The task is to find, among 15 films that contain nickel, one with a density of states near the Fermi level of 0.464 states/eV per atom ± 0.030 states/eV per atom. Candidates are calculated one by one with PBEsol in the unnamed code. Earlier calculations provide the mean nearest-neighbour distance of every candidate. The table shows them.

```
candidate	crystal structure	film	mean nearest-neighbour distance (Å)
Ni9Si16Sn2(311)	–	15 Å, Sn at the surface	2.29
NiPdGe2(010)	P2_1/m	7.0 Å	2.35
Al13Co6Ni3Ag2Ir6(110)	–	8 Å, Ag at the surface	2.45
Al6NiCuPt2(11-20)	P3m1	6.2 Å	2.46
Al13Co6Ni3Pt2Ir6(110)	–	8 Å, Pt at the surface	2.44
Al4CoNiRu2(100)	I4/mmm	10.4 Å	2.48
Ni2PtRu3(100)	Pmma	5.6 Å	2.51
Al5Co2NiIr2(110)	P2/m	7.9 Å	2.42
Fe3Ni2Pt(100)	Pmma	7.3 Å	2.45
Al2Ni9Si16(311)	–	15 Å, Al at the surface	2.29
NiCuAgSn(010)	P2_1/m	4.3 Å	2.55
Al13Co6Ni3Ir6Si2(110)	–	8 Å, Si at the surface	2.38
NiSi2(311)	fluorite	4.9 Å	2.28
Ni9Si16Ge2(311)	–	15 Å, Ge at the surface	2.29
Ni3Sn(10-10)	P6_3/mmc	9.1 Å	2.48
```

Earlier results for films that contain nickel show that a larger mean nearest-neighbour distance mostly goes with a higher density of states near the Fermi level. This guides the choice among the candidates.

The search starts with Ni2PtRu3(100), whose density of states near the Fermi level is 1.598 states/eV per atom. Since this exceeds the target, the search moves to a smaller mean nearest-neighbour distance. NiSi2(311) has 2.28 Å and gives 0.434 states/eV per atom. This crystal meets the target of 0.464 states/eV per atom. The search stops here.